# The ionisation energy of films that contain magnesium: a search for a target value

Among 11 films that contain magnesium, we look for an ionisation energy of 4.9 eV. Anything within 0.1 eV will do. The ionisation energy comes from r2SCAN+rVV10 calculations in VASP 6.6.1, done for one candidate after another. The structures used here were not relaxed with the same method. They had been relaxed with PBEsol first.

The table below lists the band gap for each candidate. These values come from earlier calculations.

```
candidate            crystal structure                    film  band gap (eV)
LiMgN(101)                    P4_2/mmc                  11.5 Å           1.55
Mg3Zn5Sn2O10(11-20)                  –  8 Å, Sn at the surface           2.16
Mg5TeS4(100)                     I-4m2                   6.2 Å           2.32
MgTi2SnO6(0001)                      –  9 Å, Sn at the surface           3.17
Mg4CdS5(100)                     I-4m2                   4.0 Å           3.37
MgZnO2(001)                   I4_1/amd                  10.6 Å           1.94
Mg2PCl(11-20)                    P-6m2                  11.2 Å           1.99
MgZn4S5(100)                       I-4                   4.3 Å           2.54
MgZn2S3(11-20)                     R3m                   7.7 Å           3.40
MgTi2GeO6(0001)                      –  9 Å, Ge at the surface           2.73
MgTiO3(0001)                         –  9 Å, Mg at the surface           4.13
```

Among films that contain magnesium, a larger band gap mostly goes with a higher ionisation energy. This guides our choice.

First up: Mg3Zn5Sn2O10(11-20). We get an ionisation energy of 5.6 eV.

Since the value exceeds the target, the next candidate should have a smaller band gap. This is LiMgN(101), at 1.55 eV, which yields 3.4 eV.

From a straight line through the last two results, we expect the target near a band gap of 1.97 eV. Among those left, Mg2PCl(11-20) is nearest, with 1.99 eV. There we get 5.1 eV.

Fit a straight line to the last two points. The target falls at a band gap of roughly 1.94 eV. We pick MgZnO2(001) (1.94 eV), the nearest one left. We get 4.7 eV.

So far, nothing fits. Our rule, applied to the results, narrows the band gap to the range from 1.94 eV to 1.99 eV. We have no untried crystal in that range. The best we found was Mg2PCl(11-20), at 5.1 eV.